**Setting the band gap of SrCu2O2 (I4_1/amd) by adjusting the strain along [001] under uniaxial stress**

Here I determine the strain along [001] under uniaxial stress at which SrCu2O2 (I4_1/amd) reaches a band gap of 1.636 eV, within 0.003 eV, by calculation with TM in VASP 6.6.1. The settings available to me are -2, -1, 0, +1 and +2 %, and nothing in between.

A first run at 0 % yields 1.661 eV.

The value is above the target. To learn which direction lowers it, I run a second point at +1 % and get 1.645 eV.

From the last two points, a straight line gives roughly +1.6 %. The closest setting I can use is +2 %, and it gives 1.630 eV.

No setting meets the tolerance. +1 % and +2 % are neighbours and bracket the target of 1.636 eV, yet both miss it. I take +2 % as the closest, with 1.630 eV, and note that linear interpolation puts the target at about +1.6 %.